# Screening crystals of space group Cm for a target band gap

Target: a band gap of 1.8 eV, within 0.1 eV, among 8 crystals of space group Cm. Candidates are calculated one at a time with LDA in SIESTA. All crystal structures come from a prior relaxation with PBEsol. The mean atomic mass of each candidate is already known:

| candidate | mean atomic mass (u) |
|---|---|
| GaIn3As4 | 89 |
| Si5Ge3 | 45 |
| GaIn3Sb4 | 113 |
| GaIn3N4 | 59 |
| Mg4Zn3O7 | 29 |
| GaIn3P4 | 67 |
| Ca2Si2As3Br3 | 60 |
| HfTi3O8 | 38 |

Earlier results for crystals of space group Cm show that those with a higher mean atomic mass mostly have a smaller band gap. This guides the choice of candidates. The search begins with GaIn3As4, which gives 0.0 eV. That is too low. Next comes a crystal with a lower mean atomic mass: HfTi3O8, at 38 u. It gives 2.8 eV. The last two results, joined by a straight line, place the target near a mean atomic mass of 56 u. GaIn3N4, with 59 u, is closest of those left. Result: 0.0 eV. Linear estimate: target at mean atomic mass ≈ 46 u. The closest remaining candidate, Si5Ge3 at 45 u, gives 0.5 eV. Outcome: no match. Expected mean atomic mass: 38 u to 45 u, based on results to date and the rule guiding the search. Untried candidates in this interval: none. Closest: HfTi3O8, at 2.8 eV. Total: four runs.